**Searching crystals of three elements for a target volume per atom**

Target: a volume per atom of 32.3 Å³, within 0.4 Å³. Candidates: 9 crystals of three elements. Method: PET-OMat-S+D3(BJ) in UPET, one crystal per run.

For each candidate the mean atomic mass is known in advance. The values are as follows.

```
candidate  structure  mean atomic mass (u)
BiSb3Te6          Pm                133.99
ZnAl2Se4         I-4                 62.18
Al2BAs3         Imm2                 48.26
RbLiSe        P4/nmm                 57.13
In2SeS         P-6m2                 85.17
YPS4             I-4                 41.35
HfSnS4          Imma                 70.91
MnHgTe2           Cm                127.68
K5Sr2As3      I4/mmm                 59.55
```

In earlier results for crystals of three elements, candidates with a higher mean atomic mass mostly showed a larger volume per atom. That trend guides the selection here.

First up is HfSnS4, with a calculated volume per atom of 22.7 Å³. To bring the value up toward the target, we try a higher mean atomic mass. MnHgTe2, at 127.68 u, gives 32.4 Å³. This crystal falls within the tolerance of the target, so the search ends with it.